The task was to find which of 12 crystals of the WC type had a lattice parameter c of 3.128 Å, within 0.060 Å. The lattice parameter c was calculated with PET-OMat-S in UPET for one candidate at a time. Before the search began, the mean atomic mass of each candidate was known. It is given below.

| candidate | mean atomic mass (u) |
|---|---|
| GaP | 50.3 |
| ZrS | 61.6 |
| LiC | 9.5 |
| AlCo | 43.0 |
| ZrSe | 85.1 |
| IrRu | 146.6 |
| GeC | 42.3 |
| ErSc | 106.1 |
| InPd | 110.6 |
| LiPt | 101.0 |
| TaAl | 104.0 |
| ZrTe | 109.4 |

Earlier results showed a trend for crystals of the WC type: those with a higher mean atomic mass mostly had a larger lattice parameter c. This guided which candidate was tried.

For the first candidate, IrRu, the lattice parameter c was 4.348 Å. To bring the value down, a candidate with a lower mean atomic mass was needed. The choice was ZrSe, at 85.1 u, and its result was 3.658 Å. From a straight line through the last two results, the target corresponded to a mean atomic mass of about 37.9 u. Among the candidates left, GeC was nearest at 42.3 u. Its result was 2.792 Å. The last two results, joined by a straight line, pointed to a mean atomic mass of about 58.9 u. The next candidate was therefore ZrS, with 61.6 u, and it gave 3.474 Å. A linear estimate based on the last two results gave a mean atomic mass of about 51.8 u. The closest remaining candidate, GaP at 50.3 u, gave 3.133 Å. The result was within the tolerance, so this crystal was the one looked for.